**Finding the biaxial strain in its plane that gives SnSb2Te4 (single layer) a target electron affinity**

At which biaxial strain in its plane does the electron affinity of SnSb2Te4 (single layer) come to 4.44 eV, within 0.02 eV? Calculations with PBEsol in GPAW answer the question. Runs exist only at the following settings: -1, 0, +1 and +2 %.

At 0 %, the first calculation yields 4.28 eV.

That is too low, and one run does not show which way to go, so a second run follows at +2 %. It gives 4.58 eV.

From a linear estimate through the last two points, the target lies near +1.1 %. We take +1 %, the nearest setting, and get 4.43 eV.

The result is close enough to the target, and no further run is needed.